Screening crystals of space group P6/mmm by density of states near the Fermi level

Which of 8 crystals of space group P6/mmm has a density of states near the Fermi level of 0.555 states/eV per atom, within 0.020 states/eV per atom? You calculate the density of states near the Fermi level for one candidate at a time with LDA in VASP. The crystal structures were relaxed with PBEsol before these calculations.

For each candidate you already know the mean atomic mass, as listed here.

```
candidate  mean atomic mass (u)
SrAl2                     47.19
Zr                        91.22
TaB2                      67.52
FeGe                      64.24
LaTiPb4                  169.26
LaTiGa4                   77.61
Sc2Ta2Al3                 76.11
LaGa2                     92.79
```

The choice follows a trend from earlier results for crystals of space group P6/mmm. Where the mean atomic mass is higher, the density of states near the Fermi level is mostly higher as well.

The search begins with Zr. The calculation yields a density of states near the Fermi level of 0.993 states/eV per atom. Too high, so you choose SrAl2, whose mean atomic mass is lower at 47.19 u. The calculation gives 0.538 states/eV per atom. The value is close enough to 0.555 states/eV per atom, so this crystal is the answer.